At which biaxial strain in the (001) plane does BaSrZrSnO6 (F-43m) reach an in-plane stress of -8.719 GPa, within 0.800 GPa? Runs with LDA in VASP answer this. We can compute at -2, -1, +1 and +2 %, and at no setting in between.

The first calculation, at +1 %, returns 3.555 GPa. Current result: too high. Because more stretching needs more tensile stress, -1 % is the setting to try next. The run gives -3.959 GPa. Straight-line estimate: -2.3 %. Next run at -2 %, the nearest available, returns -8.372 GPa. This result is close enough to -8.719 GPa, and the search ends.